The aim here is to find the biaxial strain in the (001) plane at which La3InN (Pm-3m) has a volume per atom of 27.7 Å³, to within 0.1 Å³. The runs were done with AM05 in SIESTA. Bear in mind that we can only look at 0, +1.5, +3 and +4.5 %, since those are the settings for which runs can be done here.

At 0 %, the starting point, the result is 26.5 Å³. The value so far is too low. Since stretching a crystal usually gives it more volume, the next setting to try is +3 %, which gives 27.7 Å³. The search is finished: the result lies within the tolerance, reached in two runs.